**Finding the pressure at which MgF2 (rutile) reaches a given minimum direct gap**

Exercise: at which pressure does the minimum direct gap of MgF2 (rutile) reach 7.04 eV, within 0.02 eV? We answer this with PBEsol calculations in VASP 6.6.1. Consider only 0, 2, 4 and 6 GPa, since runs at any other setting are not possible here.

At 6 GPa, the calculation yields 7.27 eV.

At the outermost setting the value is too high. The remaining candidates all lie on one side, and the next is 2 GPa. This run gives 7.04 eV. The tolerance is satisfied, and the search is complete.